Among 15 films that contain phosphorus, one is to be found whose electron affinity equals 4.472 eV within a tolerance of 0.060 eV. The candidates are calculated one after another, with MS2 in GPAW 26.7.0. All structures used here had been relaxed beforehand, with PBE. Earlier calculations provide the band gap for every candidate, as given in the following table.

```
candidate        crystal structure    film  band gap (eV)
AlB2P3(11-20)                 P3m1   8.5 Å          0.796
AlGaInP3(010)                   Cm   4.0 Å          2.297
Ga2AsP(100)                 Pmn2_1   5.9 Å          1.163
Al4GaAs2P3(100)               Imm2   7.9 Å          1.651
Al2GaP3(11-20)                P3m1   5.8 Å          0.712
GaPO4(100)                     I-4  10.0 Å          3.433
GaAlP2(11-20)                 P3m1   7.8 Å          2.130
Al2GaAs2P(010)                  Cm   4.0 Å          2.237
Na3PSe4(100)               P-42_1c  11.1 Å          2.022
AlGa2P3(010)                  Imm2   5.8 Å          0.615
Al2AsP(11-20)                  R3m  17.9 Å          1.344
B2PN(11-20)                    R3m  10.2 Å          0.296
Ga4As3P(010)                    Cm   6.0 Å          0.482
AlP(10-10)                wurtzite  13.5 Å          2.150
AlGaPN(11-20)                  R3m   7.1 Å          1.268
```

Earlier results for films that contain phosphorus show a tendency for a larger band gap to go with a smaller electron affinity, and this tendency guides the search. Al2GaP3(11-20) is calculated first. The result is 5.078 eV. This is too high, so a crystal with a larger band gap is taken next: Al2AsP(11-20), whose band gap is 1.344 eV. It gives 4.395 eV. A straight line through the last two results puts the target at a band gap of about 1.273 eV. Of the remaining candidates, AlGaPN(11-20) comes nearest (1.268 eV), and it gives 4.382 eV. The outcome for AlGaPN(11-20) moves away from the target, so the band gap is seen to be an imperfect guide. The search is continued with the remaining candidates. As the result is too low, Ga2AsP(100) is taken next, its band gap of 1.163 eV being smaller. The calculation gives 4.512 eV. Since the target of 4.472 eV is met within the tolerance, this crystal is taken as the answer.